Question: at which biaxial strain in the (110) plane does the band gap of Li2O (antifluorite) reach 4.929 eV, within 0.007 eV? We answer this with LDA calculations in SIESTA 5.4.2. Runs are only possible at 0, +0.8, +1.6 and +2.4 %.

The search begins at 0 %, with a result of 4.980 eV.

The opening run used one end of the settings. Its value is above what we want. Only the settings on one side can help now. With +1.6 %, the result is 4.881 eV.

A straight line through the last two points hits the target near +0.82 %. Running at +0.8 %, the closest setting, gives 4.930 eV.

That is close enough to 4.929 eV. We stop after three runs.